## The strain along [100] under uniaxial stress that gives Ga2O3 (C2/m) a chosen volume per atom

Here, CHGNet 0.3.0 calculations in the chgnet package locate the strain along [100] under uniaxial stress that gives Ga2O3 (C2/m) a volume per atom of 10.92 Å³ to within 0.01 Å³. Runs are possible at -2, -1, 0, +1 and +2 % only.

The first run, at +2 %, gives 11.03 Å³. The current value is too high. It is known that stretching a crystal usually gives it more volume. This points the search to 0 %, and the run there gives 10.96 Å³. The last two runs, joined by a straight line, point to about −1.1 %. The search takes −1 %, the nearest available, and obtains 10.92 Å³. The value falls within the tolerance of the target, which ends the search.